### The volume per atom of CuI (zinc blende) as a function of biaxial strain in the (111) plane

For CuI (zinc blende) I wanted the biaxial strain in the (111) plane at which the volume per atom reaches 28.28 Å³, within 0.10 Å³. I searched for it with PBE calculations in Quantum ESPRESSO. The available settings are -2, -1, 0 and +2 %. No runs are possible between or beyond these values.

The search began at 0 %, with a result of 28.01 Å³. The current value is too low. Stretching a crystal usually gives it more volume, so I chose +2 % as the next setting. It gave 28.73 Å³. No setting met the tolerance. The target of 28.28 Å³ lies between the results for 0 % and +2 %, which are neighbouring settings, but neither result is close enough. The closer of the two is 0 %, at 28.01 Å³. A straight line between the two results reaches the target at about +0.8 %.